Which of 11 films with (100) faces has an ionisation energy of 4.79 eV, within 0.09 eV? Candidates are calculated one after another with PBE in CP2K.

The table below lists the band gap of every candidate, as obtained in earlier calculations.

| candidate | crystal structure | film | band gap (eV) |
|---|---|---|---|
| CsNa2BO3(100) | – | 9 Å, O at the surface | 1.642 |
| LaTaO4(100) | I-4m2 | 4.0 Å | 4.004 |
| Sr2ZrTiO6(100) | I4/m | 11.4 Å | 2.930 |
| SrBrF(100) | P4/nmm | 6.3 Å | 3.846 |
| Si3Sn(100) | Fmm2 | 8.1 Å, H-capped | 1.295 |
| ScAlGa2O6(100) | – | 12 Å, Sc at the surface | 3.226 |
| HgCdSe2(100) | Pmn2_1 | 11.0 Å | 0.909 |
| Li3PSe4(100) | I-42m | 8.9 Å | 1.143 |
| HfSnO4(100) | P-42_1m | 7.3 Å | 2.280 |
| SiGe2(100) | C2/m | 18.0 Å, H-capped | 0.695 |
| Si2Sn(100) | C2/m | 12.3 Å, H-capped | 0.670 |

The choice is guided by a trend seen in earlier results for films with (100) faces: the band gap and the ionisation energy mostly rise together.

The first candidate is ScAlGa2O6(100), with an ionisation energy of 6.52 eV.

Too high. A smaller band gap is chosen next, that of Si3Sn(100) (1.295 eV), which yields 4.77 eV.

With two runs made in total, this crystal is identified as the one sought.